The aim is to find, among 11 crystals of space group Pmm2 that contain cobalt, one with a shear modulus of 60.71 GPa, within 0.70 GPa. Candidates are calculated one by one with EAM in LAMMPS 22 Jul 2025.

Earlier calculations provide these mean nearest-neighbour distances for the candidates:

```
candidate    mean nearest-neighbour distance (Å)
Fe3CoNi4Pd4                                2.583
FeCo7                                      2.502
Fe2CoNi2Pt3                                2.539
Fe3Co2Ni7                                  2.502
CoCu3                                      2.526
Fe2Co3Ni2Pd                                2.510
Fe2Co2Ni7Pt                                2.490
Co3NiPdPt                                  2.534
Co2NiCuPt2                                 2.536
CoAgAu2                                    2.755
Co3Ni3Cu2                                  2.490
```

Among crystals of space group Pmm2 that contain cobalt, earlier results link a larger mean nearest-neighbour distance to a lower shear modulus in most cases. The search uses this.

For Fe2CoNi2Pt3, the first candidate, the shear modulus comes out as 48.96 GPa. Too low, so the search moves to a smaller mean nearest-neighbour distance and takes Fe2Co2Ni7Pt (2.490 Å), which yields 66.43 GPa. This is too high, so the next candidate has a larger mean nearest-neighbour distance: Co3NiPdPt, at 2.534 Å. It gives 57.47 GPa. A smaller mean nearest-neighbour distance should raise the result, so Fe2Co3Ni2Pd (2.510 Å) follows and gives 51.30 GPa. Against the rule of thumb, Fe2Co3Ni2Pd lands further from the target. The mean nearest-neighbour distance alone does not decide the outcome, and the search continues. A smaller mean nearest-neighbour distance should raise the result, so FeCo7 (2.502 Å) follows and gives 60.45 GPa. With this result, the crystal sought is found after five runs.